Using r2SCAN calculations in the unnamed code, one crystal at a time, we look among 12 crystals of space group P3m1 for a Drude plasma energy of 3.408 eV, within 0.100 eV. We start from what earlier calculations have already established, namely the Fermi velocity of each candidate, given in the table that follows.

| candidate | mean Fermi velocity (×10⁵ m/s) |
|---|---|
| AlRh | 5.13 |
| NbMoSiC | 2.74 |
| TiMoSi | 3.44 |
| Ti2AlCu | 2.91 |
| Nb2CN | 3.73 |
| HfWN | 6.47 |
| AlWMoC | 3.53 |
| HfTiAsC | 2.84 |
| TaNbC | 4.09 |
| VMoC | 4.85 |
| NbMoN | 5.70 |
| AlCuPt | 7.41 |

Among crystals of space group P3m1, earlier results show that a higher Fermi velocity mostly goes with a higher Drude plasma energy. This trend helps us decide which candidate to try next.

First we calculate AlRh and obtain a Drude plasma energy of 6.171 eV.

This is too high, so we turn to a crystal with a lower Fermi velocity: NbMoSiC, whose Fermi velocity is 2.74 ×10⁵ m/s. It gives 3.502 eV.

With this result the search ends, since the crystal matches the target of 3.408 eV.